Here the minimum direct gap of SnO2 (rutile) should come out at 0.96 eV, within 0.02 eV. The unknown is the biaxial strain in the (100) plane. We search for it with PBEsol runs in VASP 6.6.1. Runs are only possible at -2.25, -1.5, -0.75 and 0 %.

At 0 %, the starting point, the value is 0.88 eV.

The first setting was the outermost one available. Its value was too low. So the remaining choices all lie on one side. We try -0.75 % next and obtain 0.96 eV. The target is met, so the search finishes.